The question here is at which shear strain between [11-20] and [1-100] the band gap of SnS2 (CdI2 type) reaches 0.84 eV, within 0.01 eV. We'll answer it with LDA calculations in FLEUR MaX-R8.1. All structures had already been relaxed with PBE+D3(BJ) before these calculations. Keep in mind that the choices are 0, +1.5, +3 and +4.5 %. We can't do a run at any other setting.

Starting at 0 %, we get 1.03 eV. Too high on the first try, and that was at the end of the range, so there is nothing further in that direction. We go to +1.5 %, which comes out at 0.97 eV.

A linear estimate based on the last two runs says about +4.7 %. The nearest setting we have is +4.5 %, giving 0.84 eV. This is close enough to 0.84 eV, within the tolerance, so the search is done after three runs.